The task is to find which of 10 crystals of four elements has a density of states near the Fermi level of 0.451 states/eV per atom, within 0.020 states/eV per atom. The density of states near the Fermi level is calculated with LDA in FLEUR, one candidate at a time. The crystal structures had been relaxed beforehand with another method, r2SCAN+D3(BJ).

For every candidate the mean atomic mass is already known, and the table below lists it.

| candidate | mean atomic mass (u) |
|---|---|
| ZrNbTe2S2 (P2/m) | 84 |
| NbWTe2Se2 (P3m1) | 115 |
| ReWTe2Se2 (P3m1) | 131 |
| ReWSe2S2 (P-6m2) | 99 |
| ReMoSe2S2 (P-6m2) | 84 |
| ZrTaSe2S2 (Pm) | 82 |
| Hg2SnPbO5 (P3m1) | 90 |
| NbMoTeSe3 (P3m1) | 92 |
| TaNbTe2Se2 (P3m1) | 114 |
| Zr2TiSe5S (Cm) | 73 |

Among crystals of four elements, a higher mean atomic mass has mostly gone together with a higher density of states near the Fermi level in earlier results, and the search makes use of this. We begin with Hg2SnPbO5 and obtain 0.174 states/eV per atom. Since the value is too low, the next candidate is TaNbTe2Se2, with a higher mean atomic mass of 114 u. Its result is 0.946 states/eV per atom. A straight line through the last two points meets the target at a mean atomic mass of about 99 u. The nearest candidate left, ReWSe2S2 with 99 u, gives 0.437 states/eV per atom. This crystal satisfies the search, which ends here after three runs.